This section looks for an ionisation energy of 3.497 eV among 9 films that contain yttrium, with a tolerance of 0.100 eV. Calculations use PBE in VASP 6.6.1 and are done one by one.

For each candidate, the mean nearest-neighbour distance from earlier calculations is shown in the table.

```
candidate,crystal structure,film,mean nearest-neighbour distance (Å)
YSc2Al2N5(100),C2/m,13.8 Å,2.04
YScN2(100),P4/nmm,6.7 Å,2.16
YAlO3(11-20),–,"11 Å, O at the surface",1.95
YSc2In2N5(010),Imm2,7.0 Å,2.28
LaYO3(11-20),P3m1,9.5 Å,2.26
Y2Si2SO6(110),–,"11 Å, S at the surface",1.78
Y2ScInN4(010),Cm,6.8 Å,2.15
Y2ScNbO7(010),Cm,9.6 Å,1.96
LuY2Ni3Sb3(11-20),P3m1,4.5 Å,2.54
```

Earlier data on films that contain yttrium show a trend. A larger mean nearest-neighbour distance mostly comes with a lower ionisation energy.

YAlO3(11-20) is calculated first. The ionisation energy is 6.459 eV. The value is above the target, so we pick a larger mean nearest-neighbour distance. LuY2Ni3Sb3(11-20) has 2.54 Å and gives 3.479 eV. This crystal is the one that was looked for.